La3YO6 (Pm): solving for the share of La replaced by Lu at a given lattice parameter b

For La3YO6 (Pm), which share of La replaced by Lu brings the lattice parameter b to 3.83 Å, within 0.02 Å? Each trial is an LDA calculation in VASP. The available settings are 0, 33.3, 66.7 and 100 %. There are no runs at any other setting.

First run, at 33.3 %: 3.71 Å. That is too low, and one run does not tell us which way to go. So a second run at 0 %: it gives 3.83 Å. That meets the target of 3.83 Å within the tolerance, which ends the search.